At which biaxial strain in the (11-20) plane does the density of Mg5HgSe2S4 (P3m1) reach 3.51 g/cm³, within 0.01 g/cm³? Calculations with HSE06 in VASP answer this. Runs can be made at -4.5, -3, -1.5 and 0 % only.

A first calculation at 0 % yields 3.46 g/cm³. So far the value was too low. The search moved to -3 % because stretching a crystal usually lowers its density. This run gave 3.55 g/cm³. By a linear estimate, the target lies at about -1.7 %. The run is made at -1.5 %, the nearest possible setting. It yields 3.51 g/cm³. This is within the tolerance, and the search ended.